The aim is to find the shear strain between [110] and [001] at which the mean nearest-neighbour distance of Sn (diamond) reaches 2.811 Å, within 0.001 Å. This is determined by a series of GFN1-xTB calculations in tblite 0.8.0. Within this study, a crystal can be evaluated at 0, +2.25, +4.5 and +6.75 % only.

A first calculation is made at 0 % and returns 2.817 Å. The initial calculation was made at an extreme setting and produced a value above the target. This leaves only settings on one side, and the search proceeds to +4.5 %, for which the result is 2.807 Å. Drawing a straight line through the two most recent points, one expects the target at roughly +2.7 %. The run at +2.25 %, the nearest available setting, gives 2.811 Å. With this result inside the tolerance, the search is complete after three runs.